Minimum optical phonon frequency across crystals of space group Pmn2_1: searching for a target value

Out of 12 crystals of space group Pmn2_1, the goal is one with a minimum optical phonon frequency of 128 cm⁻¹, within 4 cm⁻¹. Candidates are calculated one after another with PET-OMat-S in UPET.

For each candidate, the bulk modulus is known from earlier work. The table lists them.

| candidate | bulk modulus (GPa) |
|---|---|
| GaIn2Sb2As | 42.61 |
| YVAs4 | 88.30 |
| ZrPtSi2 | 151.12 |
| Li2MgSiS4 | 41.26 |
| Ta2VN3 | 335.81 |
| ScVSi2 | 128.78 |
| Cr2AsP | 106.15 |
| TiMnSi2 | 148.21 |
| Co2CS | 162.55 |
| MgCuSe2 | 53.07 |
| Ni4SiGe3 | 139.64 |
| SrCaH4 | 40.68 |

Earlier results for crystals of space group Pmn2_1 show that those with a higher bulk modulus mostly have a higher minimum optical phonon frequency. That is a useful guide when choosing the next candidate.

1. For ZrPtSi2, the first one tried, the minimum optical phonon frequency is 85 cm⁻¹.
2. That is too low, so the next candidate should have a higher bulk modulus: Co2CS, with 162.55 GPa. It gives 121 cm⁻¹.
3. We are below the target, so I chose Ta2VN3, which has a higher bulk modulus (335.81 GPa). The calculation gives 127 cm⁻¹.

So this crystal is the one, found after three runs.